### Searching crystals that contain silver for a given mean nearest-neighbour distance

Among 10 crystals that contain silver, one is wanted with a mean nearest-neighbour distance of 2.6191 Å, give or take 0.0100 Å. The mean nearest-neighbour distance comes from LDA calculations in GPAW 26.7.0, run for one candidate at a time.

Below is the mean atomic mass of each candidate, known beforehand.

| candidate | mean atomic mass (u) |
|---|---|
| BaAgAs (P6_3/mmc) | 106.71 |
| Ag2Cl (CdI2 type) | 83.73 |
| Ag2Se (Cmce) | 98.24 |
| Mg2AlAgSe4 (I-42m) | 62.42 |
| ScInAg2 (Heusler) | 93.88 |
| Mg2NiAgSb2 (P-4m2) | 76.45 |
| MgAg3 (Cu3Au type) | 86.98 |
| YZnAgP2 (P3m1) | 64.82 |
| Ag2Se (I4/mmm) | 98.24 |
| TaAg3 (Cu3Au type) | 126.14 |

The choice here is guided by earlier results for crystals that contain silver, where a higher mean atomic mass has mostly come with a larger mean nearest-neighbour distance.

First up is Ag2Cl, with a result of 2.6889 Å.

That is too high, so the next candidate has a lower mean atomic mass: Mg2NiAgSb2, with 76.45 u. It gives 2.6155 Å.

This crystal is within the tolerance, and the search is complete.